Targeting a specified transverse speed of sound in LiCdAs (half-Heusler) through control of share of Cd replaced by Zn

This search seeks the share of Cd replaced by Zn for which LiCdAs (half-Heusler) has a transverse speed of sound of 2.80 km/s, with a tolerance of 0.03 km/s. Each run is a PET-OMAD-S calculation performed in UPET. Within this study, a crystal can be evaluated at 0, 25, 50, 75 and 100 % only.

The initial setting is 25 %. This gives 2.51 km/s. This is below the target, and a single run does not show in which direction to move. A second run is therefore made at 75 %, giving 2.78 km/s. The target of 2.80 km/s is thereby met within the tolerance, and the search stops here.